# Looking through crystals that contain lead for the right Debye temperature

My goal was to find, among 10 crystals that contain lead, one whose Debye temperature comes to 461 K within 10 K. I ran PBEsol calculations in GPAW for one candidate at a time. These are the candidates, each with its known mean atomic mass:

\begin{tabular}{lr}
\hline
candidate & mean atomic mass (u) \\
\hline
CdPbSe2 (Pmn2\_1) & 119.39 \\
SrPb3F8 (Pm-3m) & 71.77 \\
BaZr2PbO6 (P4/mmm) & 62.30 \\
Cs2CdPbF6 (Fm-3m) & 69.94 \\
Cs2CdPbI6 (Fm-3m) & 134.68 \\
MgPbN2 (R-3m) & 64.88 \\
LaPb3 (Cu3Au type) & 190.13 \\
MgPbTeSe (R3m) & 109.52 \\
Cs2CdPbCl6 (Fm-3m) & 79.81 \\
Sn3PbS4 (Pm-3m) & 86.45 \\
\hline
\end{tabular}

From what we already know about crystals that contain lead, a lower Debye temperature usually comes with a higher mean atomic mass. That guided the next pick.

I began with LaPb3 and found a Debye temperature of 162 K. Too low. Next I took MgPbTeSe, whose mean atomic mass is lower (109.52 u), and got 218 K. That was too low. I tried BaZr2PbO6 next, with a mean atomic mass of 62.30 u, which is lower, and found 475 K. A linear estimate from the two latest results gives a mean atomic mass near 64.87 u. I picked MgPbN2, whose mean atomic mass of 64.88 u is closest, and found 472 K. Too high. Next I took Cs2CdPbF6, whose mean atomic mass is higher (69.94 u), and got 226 K. I've now made five runs in total and found no crystal that fits. Given the rule I followed in choosing candidates, the results point to a mean atomic mass somewhere from 64.88 u to 69.94 u, yet no remaining candidate sits in that interval. MgPbN2 came nearest, with 472 K.